Searching crystals of three elements for a wanted Young's modulus

Which of 10 crystals of three elements has a Young's modulus of 408.15 GPa, within 10.00 GPa? To find out, we run PBE calculations in the unnamed plane-wave code, one candidate per run. The table below lists the volume per atom of each candidate, known from earlier calculations.

| candidate | structure | volume per atom (Å³) |
|---|---|---|
| ScGa3O6 | R3 | 10.53 |
| Sc3GaN4 | Cmmm | 11.11 |
| TaW3O8 | P2/m | 11.43 |
| TiSi3O8 | P2/m | 8.68 |
| In4P3N | P-43m | 23.52 |
| ScPO4 | I-4 | 22.08 |
| Ta4NbC5 | C2/m | 11.22 |
| YAlP2 | P3m1 | 25.88 |
| MgZnO2 | P3m1 | 12.26 |
| In6AsP5 | C222 | 26.95 |

Because earlier results for crystals of three elements show a larger volume per atom mostly paired with a lower Young's modulus, the volume per atom guides which candidate to try.

1. The first candidate is ScPO4, and it gives 41.45 GPa.
2. This undershoots. The search turns to TiSi3O8, whose volume per atom is smaller at 8.68 Å³. The result is 414.03 GPa.

This is the crystal that meets 408.15 GPa, and we stop.